# A search over sheets that contain tellurium for a chosen value of work function

We have 12 sheets that contain tellurium and want one with a work function of 5.271 eV, allowing 0.020 eV. Calculations with PBE+D3(BJ) in the unnamed plane-wave code are made for one candidate at a time.

For each candidate, the table lists the mean nearest-neighbour distance from earlier calculations.

```
candidate	form	mean nearest-neighbour distance (Å)
WTe2	3 layers	2.747
HfTe2	3 layers	2.875
LaCeTe6	single layer	3.167
NbCoTe2	single layer	2.537
In2Te3	parallel, Te over In	2.935
Ti4Te6SeS	single layer	2.610
GaTlTeS	4 layers	2.605
MoTe2	single layer	2.730
WMoTe4	3 layers	2.741
ZrTe2	4 layers	2.889
MoTeSe	2 layers	2.605
ZrTiTe4	single layer	2.802
```

Among sheets that contain tellurium, a larger mean nearest-neighbour distance has mostly gone together with a larger work function in earlier results, and this guides our choice.

Starting with WMoTe4, we obtain 4.371 eV. Since we are below the target, we choose a crystal with a larger mean nearest-neighbour distance. In2Te3, at 2.935 Å, gives 5.275 eV. This value is within the tolerance, so this crystal is the one we wanted.